Locating the pressure at which TiSnO3 (Amm2) reaches a target band gap

The aim is to find the pressure that brings the band gap of TiSnO3 (Amm2) to 1.06 eV, within 0.01 eV. We answer this with revPBE in Quantum ESPRESSO 7.5. The crystal structures come from a prior relaxation with PBEsol. The available settings are limited to 0, 2.5, 5 and 10 GPa.

Our starting point is 0 GPa, with a result of 1.22 eV. Because the first run already sits at the end of the available range and its result is too high, the search continues on the one remaining side with 2.5 GPa, which yields 1.13 eV. The last two runs define a straight line that meets the target at about 4.4 GPa. We therefore calculate at 5 GPa, the nearest option, which gives 1.06 eV. This satisfies the tolerance, and the search concludes.

All runs from the procedure above appear in the following table in the order we carried them out.

```
pressure (GPa)  band gap (eV)
0                        1.22
2.5                      1.13
5                        1.06
```